### Adjusting the share of Si replaced by Sn to reach a target formation energy in Si3Ge3N8 (P-6)

The task is to find the share of Si replaced by Sn at which Si3Ge3N8 (P-6) has a formation energy of -0.5963 eV/atom, within 0.0400 eV/atom. For this, calculations are made with rev-vdW-DF2 in CP2K. The choice of settings is limited, since a run can be set up only at 0, 33.3, 66.7 and 100 %.

The first run is made at 100 %, and a value of 0.2027 eV/atom is obtained.

The search was started at an extreme setting, and the result came out too high. Only one direction is left open. With 66.7 %, the next run yields -0.0096 eV/atom.

The target has not yet been reached, although the last step went the right way. A run further on, at 33.3 %, gives -0.2725 eV/atom.

Since the last step was in the right direction but too short, the next run is made at 0 %, further along. It gives -0.6045 eV/atom.

The result is close enough to the target, -0.5963 eV/atom, and no further runs are needed. In total, four runs were made.